## Ionisation energy of films with (11-20) faces: search for a target value

To identify a crystal with an ionisation energy of 5.355 eV (tolerance 0.070 eV) among 12 films with (11-20) faces, candidates were calculated sequentially with PBE in Quantum ESPRESSO. Values of band gap for each candidate, from earlier calculations, are listed below.

<table>
<tr><th>candidate</th><th>crystal structure</th><th>film</th><th>band gap (eV)</th></tr>
<tr><td>SiPbC2(11-20)</td><td>P6_3mc</td><td>6.8 Å</td><td>0.481</td></tr>
<tr><td>GaIn2As3(11-20)</td><td>P3m1</td><td>4.3 Å</td><td>1.500</td></tr>
<tr><td>MgZn3SeS3(11-20)</td><td>R3m</td><td>5.9 Å</td><td>2.555</td></tr>
<tr><td>MgZnCdTe3(11-20)</td><td>P3m1</td><td>9.1 Å</td><td>1.770</td></tr>
<tr><td>CdHgS2(11-20)</td><td>–</td><td>8 Å, S at the surface</td><td>1.115</td></tr>
<tr><td>AlInCu2O4(11-20)</td><td>P-3m1</td><td>7.8 Å</td><td>0.286</td></tr>
<tr><td>SiC(11-20)</td><td>P-6m2</td><td>7.7 Å</td><td>0.906</td></tr>
<tr><td>Hg2TeSe(11-20)</td><td>P3m1</td><td>9.1 Å</td><td>0.712</td></tr>
<tr><td>Ge2SnTe3(11-20)</td><td>–</td><td>13 Å, Sn at the surface</td><td>0.203</td></tr>
<tr><td>GaAlN2(11-20)</td><td>R3m</td><td>4.7 Å</td><td>1.322</td></tr>
<tr><td>InAs(11-20)</td><td>wurtzite</td><td>8.7 Å</td><td>1.006</td></tr>
<tr><td>GaIn4Sb3As2(11-20)</td><td>R3m</td><td>9.0 Å</td><td>0.661</td></tr>
</table>

Among films with (11-20) faces, a larger band gap has mostly been found together with a higher ionisation energy in earlier results. This trend is used to select candidates.

First run: SiC(11-20), with an ionisation energy of 5.244 eV. Since the value is below the target, InAs(11-20) is chosen next for its larger band gap of 1.006 eV. It yields 5.094 eV. For InAs(11-20), the value shifted in the wrong direction. The band gap therefore does not determine the result alone, and further candidates are needed. Since the value is below the target, GaAlN2(11-20) is chosen next for its larger band gap of 1.322 eV. It yields 5.336 eV. This crystal is the one sought, and the search ends.